The question is at which strain along [11-20] under uniaxial stress the transverse strain of AlGa6As4P3 (R3m) reaches 0.543 %, within 0.060 %. Calculations with PET-OMat-S in UPET answer it. Runs are available only at the following settings: -3, -1.5, +1.5 and +3 %.

The search starts at +3 %. The value there is -0.689 %.
The value so far is too low. It is known that a crystal that is stretched in one direction usually shrinks across it. The next setting is chosen on the side this points to. That setting is -1.5 %. It gives 0.335 %.
The last two runs define a straight line. It meets the target at about -2.4 %. At -3 %, the nearest setting, the value is 0.656 %.
The settings -3 % and -1.5 % are neighbours among those available. The target of 0.543 % lies between their results. Neither result is within the tolerance. The closer of the two is -3 %, with 0.656 %. A straight line between the two results reaches the target at about -2.5 %.

The table below lists all runs in the order in which they were made.

```json
[
  {"strain (%)": 3, "transverse strain (%)": -0.689},
  {"strain (%)": -1.5, "transverse strain (%)": 0.335},
  {"strain (%)": -3, "transverse strain (%)": 0.656}
]
```